Which of 14 crystals of space group F-43m that contain tin has an elastic constant C12 of 123 GPa, within 5 GPa? We calculated the elastic constant C12 with MACE-MPA-0 in MACE, one candidate at a time.

For each candidate, the volume per atom is known from earlier calculations, as shown in the following table.

| candidate | volume per atom (Å³) |
|---|---|
| Si7SnC8 | 11.165 |
| NiCu2Sn | 13.823 |
| AuPdPtSn | 17.570 |
| AgAu2Sn | 19.653 |
| SiSn6O8 | 19.012 |
| Ni2AgSn | 15.056 |
| InAuPtSn | 20.272 |
| BaSnSO6 | 12.886 |
| CsKSnCl6 | 32.254 |
| NiAg2Sn | 17.078 |
| CoAg2Sn | 16.881 |
| LiMgAuSn | 18.698 |
| CoNi2Sn | 12.961 |
| NiAu2Sn | 17.341 |

For crystals of space group F-43m that contain tin, earlier results show that the elastic constant C12 is mostly lower where the volume per atom is larger. The search made use of this. We began with CoAg2Sn, which gives 99 GPa. The result falls short of the target. NiCu2Sn, with its smaller volume per atom of 13.823 Å³, gives 127 GPa. The result lies within the tolerance. This crystal is the one sought for a target of 123 GPa, found after two runs.